Target volume per atom for ZrVW (Imma): search over biaxial strain in the (001) plane

At which biaxial strain in the (001) plane does the volume per atom of ZrVW (Imma) come to 17.63 Å³, within 0.01 Å³? Calculations with PBE in VASP are used to answer this. Runs can be performed at -1.5, -1, -0.5 and 0 %, and at no other setting.

Run 1 is made at -1 % and gives 17.49 Å³. It is known that stretching a crystal usually gives it more volume. As the value was too low, the search moved to -0.5 %, and the result was 17.56 Å³. The linear estimate from the last two runs is about 0.00 %. The run is made at 0 %, the nearest available setting, and gives 17.62 Å³. This meets the target within the tolerance. In total, three runs were needed.